**GdBi2ClO4 (P4/mmm): solving for the biaxial strain in the (001) plane that yields a given band gap**

At what biaxial strain in the (001) plane does GdBi2ClO4 (P4/mmm) reach a band gap of 0.924 eV, to within 0.010 eV? To find out, we run PBEsol calculations in VASP 6.6.1 at several settings. Calculations are possible at -3, -2, -1 and 0 %, and at no other settings.

At 0 %, the first calculation comes out at 0.774 eV.

With the first run at the end of the range already too low, every remaining candidate lies on one side. The workflow picks -1 % and obtains 0.850 eV.

From the last two runs, a linear estimate lands at about -2.0 %. The closest setting we have is -2 %. There the value is 0.924 eV.

That is close enough to 0.924 eV, and the search ends after three runs.